Na (Pm-3m) and its pressure: a scan of volume per atom

Runs with RPBE in VASP are used to determine the volume per atom at which Na (Pm-3m) has a pressure of 0.9 GPa, within 0.1 GPa. The settings open to calculation are limited to 37.375, 39.074, 40.773, 44.17 and 47.568 Å³.

Starting at 40.773 Å³, the result is 0.3 GPa. At this stage the result is too low. It is known that a smaller volume means a higher pressure, so the search moved to 37.375 Å³, which gave 0.9 GPa. As this is within the tolerance around the target, the search ends.